Tuning the pressure of Pb (fcc) by volume per atom

We searched for the volume per atom that brings the pressure of Pb (fcc) to 8.7 GPa within 0.6 GPa, calculating each setting with BLYP in the unnamed plane-wave code. Calculations are available only at 29.11, 30.322, 30.563, 30.929, 31.953, 33.343, 36.12, 37.509 and 38.899 Å³, so the answer is limited to these settings.

We started at 30.929 Å³, which gives 4.8 GPa. It is known that a smaller volume means a higher pressure. As the value so far is too low, the search turned to 29.11 Å³, where the result was 8.5 GPa. That is close enough to the target, 8.7 GPa, and the search stops here after two runs.